AuSbSeS (R3m) and pressure: a step-by-step search for a wanted density

The task is to find the pressure at which AuSbSeS (R3m) has a density of 6.910 g/cm³, give or take 0.040 g/cm³. We use PBEsol in GPAW and try one setting after another. Only 0, 1, 2, 3 and 4 GPa are available as settings for the runs, and any answer must be chosen from among them.

A first run at 0 GPa gives us 6.360 g/cm³. Since the result so far is too low and since pressure raises the density, the sensible next step is 1 GPa. Running it gives 6.539 g/cm³. If we draw a straight line through the two most recent results, it meets the target near 3.1 GPa. We therefore run at 3 GPa, the closest available setting, and get 6.898 g/cm³. That result is close enough to the target, 6.910 g/cm³, and the search ends after three runs.